Which crystal, of 11 sheets that contain hafnium, reaches an ionisation energy of 5.553 eV, within 0.060 eV? Candidates are calculated singly with LDA in VASP 6.6.1. The table lists the band gap of each candidate, taken from earlier calculations.

```
candidate           form  band gap (eV)
ZrHfPtS6    single layer           1.24
ZrHfAs2I2   single layer           0.81
HfSe2           2 layers           0.22
Hf3Se5S     single layer           0.38
ZrHfP2I2    single layer           0.85
HfO2        single layer           4.95
ZrHf2Se3S3  single layer           0.48
Hf3TeSeS4   single layer           0.51
HfS2        single layer           1.00
ZrHfSeS3    single layer           0.55
HfPt2S6     single layer           1.45
```

In earlier results for sheets that contain hafnium, band gap and ionisation energy mostly rise together. A candidate with a larger band gap is therefore expected to have a higher ionisation energy. ZrHf2Se3S3 comes first. Its ionisation energy is 5.829 eV. Above the target. HfSe2 has a smaller band gap, 0.22 eV, and gives 5.546 eV. That matches 5.553 eV within the tolerance. The search stops after two runs.